We calculate the maximum zone-centre phonon frequency without LO shift of 10 crystals that contain silicon one by one with r2SCAN in GPAW 26.7.0 until one reaches 405 cm⁻¹ within 9 cm⁻¹. Each candidate comes with a known mean atomic mass, collected in the table below.

| candidate | structure | mean atomic mass (u) |
|---|---|---|
| Si7Ge | P-4m2 | 33.65 |
| Si5Ge3 | P-43m | 44.79 |
| FeSi | P2_13 | 41.97 |
| Si2GeSn | R3m | 61.88 |
| SiGe | I-4m2 | 50.36 |
| ZrSiS | P4/nmm | 50.46 |
| CaSi2 | R-3m | 32.08 |
| MoSi2 | P6_422 | 50.71 |
| HfPtSi | half-Heusler | 133.89 |
| Zn2Si | antifluorite | 52.95 |

For crystals that contain silicon, earlier results link a higher mean atomic mass to a mostly lower maximum zone-centre phonon frequency without LO shift, and the search relies on this link.

The search starts at Zn2Si, whose maximum zone-centre phonon frequency without LO shift is 239 cm⁻¹. To bring the result up, we take a crystal with a lower mean atomic mass, namely Si7Ge at 33.65 u. Its result is 509 cm⁻¹. A straight line through the last two results puts the target at a mean atomic mass of about 41.08 u. Of the remaining candidates, FeSi comes closest, with 41.97 u, and gives 484 cm⁻¹. Since the result is too high, the next candidate has a higher mean atomic mass. We choose MoSi2 (50.71 u) and obtain 418 cm⁻¹. After four runs, the search ends without a match. The results so far and the rule that guides the search place the wanted crystal at a mean atomic mass between 50.71 u and 52.95 u, yet none of the untried candidates falls in this range. The closest result is that of MoSi2, at 418 cm⁻¹.